Which of 14 crystals that contain carbon reaches a minimum direct gap of 7.533 eV, within 0.300 eV? mBJ calculations in VASP test one candidate at a time. The geometries used here were relaxed with PBEsol beforehand.

Below, the mean atomic mass of each candidate, known in advance.

```json
[
  {"candidate": "TiSiC2 (P6_3mc)", "mean atomic mass (u)": 24.99},
  {"candidate": "Pb2CO6 (C2)", "mean atomic mass (u)": 58.04},
  {"candidate": "Si2CO6 (C2)", "mean atomic mass (u)": 18.24},
  {"candidate": "CO2 (P6_322)", "mean atomic mass (u)": 14.67},
  {"candidate": "Si4SnC5 (Imm2)", "mean atomic mass (u)": 29.11},
  {"candidate": "ZrSiC2 (P6_3mc)", "mean atomic mass (u)": 35.83},
  {"candidate": "Si2SnC3 (I-4m2)", "mean atomic mass (u)": 35.15},
  {"candidate": "GeC (wurtzite)", "mean atomic mass (u)": 42.32},
  {"candidate": "SnC2O6 (C2)", "mean atomic mass (u)": 26.53},
  {"candidate": "Na2Zn2SeC (P4mm)", "mean atomic mass (u)": 44.62},
  {"candidate": "CsCNO (Pnma)", "mean atomic mass (u)": 43.73},
  {"candidate": "SrCN2 (R-3m)", "mean atomic mass (u)": 31.91},
  {"candidate": "CO2 (C2)", "mean atomic mass (u)": 14.67},
  {"candidate": "Cs2PtC2 (P-3m1)", "mean atomic mass (u)": 96.98}
]
```

Since a higher mean atomic mass has mostly meant a smaller minimum direct gap for crystals that contain carbon in earlier results, the next candidate is picked by its mean atomic mass.

SnC2O6 comes first. Its minimum direct gap is 5.028 eV. The result is too low. Next comes CO2 (P6_322), whose mean atomic mass is lower (14.67 u). It gives 7.655 eV. The result meets the target of 7.533 eV, which ends the search with this crystal.